# Searching crystals of space group Cmmm for a given volume per atom

Problem: which of the 13 crystals of space group Cmmm has a volume per atom of 11.29 Å³, to within 0.20 Å³? The volume per atom is calculated with MACE-MPA-0 in MACE 0.3.16, one candidate at a time.

For every candidate the mean atomic mass is known in advance:

| candidate | mean atomic mass (u) |
|---|---|
| NbAlO4 | 31 |
| MgSb2O6 | 40 |
| ZrHf2NbO8 | 56 |
| CuPt | 129 |
| Zr2TiPb3O9 | 66 |
| Ru3O8 | 39 |
| NbRe | 140 |
| VGaO4 | 31 |
| Ta5WC6 | 97 |
| YScGa2N4 | 41 |
| Co3Ru | 69 |
| AgRu3 | 103 |
| TaSi | 105 |

In earlier results for crystals of space group Cmmm, the mean atomic mass and volume per atom mostly rise together, a higher mean atomic mass going with a larger volume per atom. This shapes the choice.

Candidate 1 is ZrHf2NbO8, with a volume per atom of 12.80 Å³.

Too high. We therefore take NbAlO4, whose mean atomic mass is lower (31 u), and obtain 10.70 Å³.

A linear estimate from the last two results gives a mean atomic mass of roughly 38 u. The closest remaining candidate is Ru3O8, at 39 u, which gives 11.22 Å³.

We have found the crystal matching 11.29 Å³, after three runs.